We look for the share of Al replaced by In at which LaAl3Pd2 (P6/mmm) has a lattice parameter c of 4.287 Å. A deviation of up to 0.003 Å is accepted. The calculations use r2SCAN in VASP. The available settings are limited to 0, 5.56, 11.11 and 16.67 %.

We begin with a run at 5.56 %. This gives 4.271 Å.
The value so far is too low. The direction of change is not yet known. A run at 11.11 % is made to find it. It gives 4.289 Å.
That meets the target of 4.287 Å. No further runs are needed.